## A search of crystals that contain sodium for a given maximum zone-centre phonon frequency without LO shift

Among 9 crystals that contain sodium, which has a maximum zone-centre phonon frequency without LO shift of 345.49 cm⁻¹, within 30.00 cm⁻¹? We calculate the maximum zone-centre phonon frequency without LO shift for one candidate after another with PBEsol in VASP. The table lists the bulk modulus of every candidate, taken from earlier calculations.

\begin{tabular}{lrr}
\hline
candidate & structure & bulk modulus (GPa) \\
\hline
NaLiBr2 & P4/mmm & 24.6 \\
NaMg4Sc & F-43m & 34.4 \\
NaAu2N & P4/mmm & 67.7 \\
NaLiAsPN4 & I-4 & 111.3 \\
NaBO2 & I-42d & 152.7 \\
Na2Cd3Se4 & P-43m & 36.4 \\
Na2MgSe2 & Ibam & 26.5 \\
Cs2NaF3 & P-3m1 & 28.5 \\
NaSrAs & half-Heusler & 31.6 \\
\hline
\end{tabular}

Among crystals that contain sodium, a higher bulk modulus mostly goes with a higher maximum zone-centre phonon frequency without LO shift, according to earlier results. The search uses this rule. Start with NaLiAsPN4. The result is 945.50 cm⁻¹. This result is too high. A crystal with a lower bulk modulus is tried next. That is Na2MgSe2, with a bulk modulus of 26.5 GPa. It gives 354.96 cm⁻¹. This is the required crystal. The search took two runs.